Effective electron mass of crystals that contain calcium: screening for a target value

Task: among 11 crystals that contain calcium, find one with an effective electron mass of 0.64 mₑ ± 0.02 mₑ. Candidates are calculated one by one with PBEsol in VASP 6.6.1.

The band gap of each candidate, taken from earlier calculations, is listed below.

```
candidate      structure  band gap (eV)
CaMgTe2             P3m1           2.26
Sr3CaHF7            Amm2           4.83
Ca3MgS4            Pm-3m           1.96
SrCaZr2O6         P4/mmm           3.28
CaZnO2             P-6m2           0.76
Ba2CaTeO6          Fm-3m           3.26
Ca3BiN             Pm-3m           0.31
Ca2MgAs2H4O10        P-1           3.93
CaHf2PbO6           Pmm2           3.25
Ba3Sr2CaO6         P-62m           2.68
CaAgPO4             Cmcm           1.89
```

The selection was guided by earlier results for crystals that contain calcium, according to which those with a larger band gap mostly have a larger effective electron mass.

CaHf2PbO6 is calculated first: 0.69 mₑ. Above target, hence a candidate with a smaller band gap: Ba3Sr2CaO6 (band gap 2.68 eV) gives 0.63 mₑ. This result meets the target of 0.64 mₑ, so the crystal sought has been found, after two runs.